# Finding a crystal with a set ionisation energy among films with (010) faces

Runs with PBEsol in the unnamed code are used to find a crystal with an ionisation energy of 7.439 eV, within 0.200 eV. There are 12 films with (010) faces to choose from, and they are calculated one at a time.

Earlier calculations give the band gap for every candidate. They are listed below.

```
candidate	crystal structure	film	band gap (eV)
HfSiO4(010)	Cmmm	6.5 Å	2.033
ZrGeO4(010)	Cmmm	16.7 Å	0.977
ZnBe2CdTe3Se(010)	Cm	4.1 Å	2.640
CuPbAsO4(010)	P-1	11.4 Å	2.023
YS2(010)	C2/m	8.5 Å	1.745
Ba2ZnAsN(010)	P2_1/m	6.2 Å	0.250
InCdAgSe3(010)	Cm	10.7 Å	0.894
Y2ScGaN4(010)	Cm	8.1 Å	0.619
MgZnO2(010)	C2/m	6.0 Å	1.050
TaAlO4(010)	Pbcn	5.6 Å	4.469
MgZn3O4(010)	Cm	6.5 Å	1.802
K2BiSbTe4(010)	C2/m	4.5 Å	1.492
```

For films with (010) faces, earlier results link band gap and ionisation energy. A higher value of one mostly comes with a higher value of the other. The choice of candidates follows this.

A first calculation for InCdAgSe3(010) yields an ionisation energy of 5.460 eV. This result is too low. A crystal with a larger band gap is therefore next. This is ZnBe2CdTe3Se(010), with a band gap of 2.640 eV. It gives 5.626 eV. This is below the target. The next crystal is TaAlO4(010), whose band gap of 4.469 eV is larger. It gives 7.542 eV. The tolerance is met. The search ends after three runs.